Among 10 crystals of four elements, one with a formation energy of -0.6037 eV/atom, within 0.0900 eV/atom, was sought. Candidates were calculated one after another with MACE-MPA-0 in MACE. For reference, the candidates' mean nearest-neighbour distances from earlier calculations were as follows.

```
candidate     structure  mean nearest-neighbour distance (Å)
Nb3Ni4WSi4           Pm                                2.405
Mg2SiSnAs4           C2                                2.489
CaIn2Si2O8        P-3c1                                1.757
YScTi2O6          P-3m1                                2.039
Zn3HgSe2S2         P3m1                                2.447
Mg6ZnCdO8          C2/m                                2.132
ZrRuMo4N6          P3m1                                2.178
Mg2Ge2Te3Se3         Cm                                2.653
Al2GaIn2P5           Cm                                2.424
AlBAsN           Pmc2_1                                1.826
```

For crystals of four elements, earlier results indicated that the formation energy was mostly higher when the mean nearest-neighbour distance was larger. Candidates were picked on that basis.

The first candidate was YScTi2O6, with a calculated formation energy of -3.3028 eV/atom. Since the value fell short of the target, Mg2Ge2Te3Se3 was chosen for its larger mean nearest-neighbour distance of 2.653 Å. Its result was -0.4258 eV/atom. Since the value exceeded the target, Mg2SiSnAs4 was chosen for its smaller mean nearest-neighbour distance of 2.489 Å. Its result was -0.3045 eV/atom. The rule of thumb failed for Mg2SiSnAs4, whose result lay further from the target. The mean nearest-neighbour distance was therefore not the whole story, and the search proceeded. Since the value exceeded the target, Al2GaIn2P5 was chosen for its smaller mean nearest-neighbour distance of 2.424 Å. Its result was -0.4148 eV/atom. A straight line through the last two results put the target at a mean nearest-neighbour distance of about 2.313 Å. Of the remaining candidates, Nb3Ni4WSi4 came nearest (2.405 Å) and gave -0.6412 eV/atom. With this result inside the tolerance, the crystal was identified and no further candidates were examined. The search used five runs.